Goal: find, among 10 crystals that contain gallium, one with a band gap of 3.415 eV (±0.090 eV). Each candidate is calculated in turn with mBJ in VASP. Geometries come from an earlier relaxation with PBE. The mean atomic mass is already known for each candidate:

```
candidate           mean atomic mass (u)
AlGaIn3As2P3 (Cm)                   68.4
GaIn3P4 (Pm)                        67.3
Sc2AlGaN4 (P4/mmm)                  30.3
ScAlGa2N4 (Pm)                      33.4
Ga3InO6 (Cm)                        42.0
AlGa2As3 (P3m1)                     65.2
YSc2GaN4 (R3m)                      38.1
YAlGaN3 (Cm)                        37.9
Al4GaSbP4 (Cm)                      42.3
AlGa3O6 (R32)                       33.2
```

Going by past results for crystals that contain gallium, those with a higher mean atomic mass mostly show a smaller band gap, and the candidate is chosen accordingly.

1. AlGa2As3 goes first and gives a band gap of 1.471 eV.
2. Fell short. Next, Al4GaSbP4, whose mean atomic mass is lower at 42.3 u, gives 1.311 eV.
3. Al4GaSbP4 breaks the rule of thumb and moves away from the target. The mean atomic mass isn't everything. As the value fell short of the target, AlGa3O6, whose mean atomic mass is lower at 33.2 u, was calculated next and gave 5.010 eV.
4. A straight line through the last two results puts the target at a mean atomic mass of about 37.1 u. Closest among those left is YAlGaN3 (37.9 u), which gives 3.474 eV.

So this one matches 3.415 eV, and the search ends here.